Which pressure gives SnS (zinc blende) a density of 4.63 g/cm³, within 0.05 g/cm³? Calculations with PBEsol in the unnamed plane-wave code will tell us. The runs available to us cover -2, -1, 0, 0.3, 0.7, 1.5, 3, 5, 7.5 and 10 GPa, and nothing in between.

At 0 GPa, the first calculation comes out at 3.79 g/cm³.

So far the result is too low. We know that pressure raises the density. That points us to 0.3 GPa, which comes out at 3.82 g/cm³.

If the change were linear, the target would be at about 8.40 GPa. Nearest to that is 7.5 GPa, and the run there gives 4.46 g/cm³.

From a linear estimate based on the last two runs, the target should be near 9.41 GPa, so the next run is at 10 GPa, the nearest available, giving 4.64 g/cm³.

That is within the tolerance, so we stop.